Which of 17 crystals that contain lead has a formation energy of −1.5432 eV/atom, within 0.0900 eV/atom? To answer this, the formation energy is calculated candidate by candidate at the PET-OMAD-S level using UPET.

The table below gives the mean nearest-neighbour distance of each candidate, taken from previous calculations.

```
candidate      structure  mean nearest-neighbour distance (Å)
Li4Au2SnPb           R3m                                 2.77
Cs2Pb2Br3Cl3        P4mm                                 3.03
Si3Ge4Sn8Pb         P3m1                                 2.59
HgSnPb3S5           I4mm                                 2.74
ScTaGe2Pb2            C2                                 2.82
CdPbAs2             Aem2                                 2.64
SiPbAs2            I-42d                                 2.52
SiSnPbC               Pm                                 2.35
In2PbP2             Cmcm                                 2.59
Cs2CdPbCl6         Fm-3m                                 2.86
Ge2Pb              P-3m1                                 2.54
SiGe2Pb             Ima2                                 2.49
Ag2PbAsP            P4mm                                 2.69
Pb4TeSe2S           P3m1                                 2.93
Sn4Pb4TeSe3S4     I4/mmm                                 2.96
AgPbB           P6_3/mmc                                 2.56
SiSn2Pb5             R3m                                 2.82
```

In the case of crystals that contain lead, earlier work shows that a larger mean nearest-neighbour distance is largely associated with a lower formation energy, and the search is steered accordingly.

We begin with Sn4Pb4TeSe3S4, for which the formation energy is −0.4532 eV/atom.

Since the result lies above the target, the next candidate should have a larger mean nearest-neighbour distance. The choice is Cs2Pb2Br3Cl3 (3.03 Å), giving −1.4596 eV/atom.

This crystal thus satisfies the target, and the search ends after two runs in total.